Finding a crystal with a wanted effective electron mass among crystals that contain niobium

Which of the 9 crystals that contain niobium reaches an effective electron mass of 0.297 mₑ, within 0.050 mₑ? We answer this by calculating candidates one at a time with PBEsol in ABINIT.

The table below lists the band gap of each candidate, taken from earlier calculations.

```
candidate            band gap (eV)
TaNbAg2O6 (R3)               1.630
LiNbCl6 (R-3)                2.109
Ta3NbRu4Sb4 (P-43m)          0.477
NbTlPb2O6 (Amm2)             1.320
NbInO4 (Cmmm)                2.039
Nb2PbO6 (P-31m)              2.069
LuNbSi2O8 (I-4m2)            2.866
NbSbO4 (Cmmm)                0.362
Cs2TaNbO6 (Fm-3m)            1.549
```

Earlier results for crystals that contain niobium show that those with a larger band gap mostly have a larger effective electron mass. We use this to guide the choice of candidates. For the first candidate, LiNbCl6, the result is 1.502 mₑ. The target lies lower, so we went to a crystal with a smaller band gap: Ta3NbRu4Sb4, at 0.477 eV, which gives 0.299 mₑ. This crystal meets the target within the tolerance, so no further candidates were needed after two runs.